The question is at which biaxial strain in the (110) plane the mean nearest-neighbour distance of ZnSe (zinc blende) reaches 2.4682 Å, within 0.0020 Å. Calculations with PBE in CP2K 2026.2 answer it. The only settings that can be computed are -2.25, -1.5, -0.75 and 0 %.

The search starts at 0 %. The result is 2.4876 Å. At this point the value is too high. The relevant fact is that stretching a crystal usually moves its atoms apart. This points to −1.5 % as the next setting. The run gives 2.4622 Å. One result is above the target and one below, at −1.5 % and 0 %. The next run uses −0.75 %, a setting between them. The result is 2.4745 Å. The settings −1.5 % and −0.75 % are neighbours. The target of 2.4682 Å lies between their results. Neither result is within the tolerance. The closer one comes from −1.5 %, with 2.4622 Å. A straight line between the two results reaches the target at about −1.13 %.